At what biaxial strain in the (001) plane does the Fermi velocity of Si (Pm-3m) come to 13.193 ×10⁵ m/s, within 0.010 ×10⁵ m/s? Calculations with AM05 in VASP answer this. The available settings are limited to 0, +0.75, +1.5 and +2.25 %.

At 0 %, the first calculation yields 13.369 ×10⁵ m/s. The first run already used a setting at one end of the range, and its result came out too high. That leaves only the settings on one side, so the next run uses +1.5 %, which gives 13.192 ×10⁵ m/s.

This lies within the tolerance around the target of 13.193 ×10⁵ m/s, and the search stops after two runs. To hit 13.193 ×10⁵ m/s exactly, interpolation between the runs suggests a setting of about +1.492 %.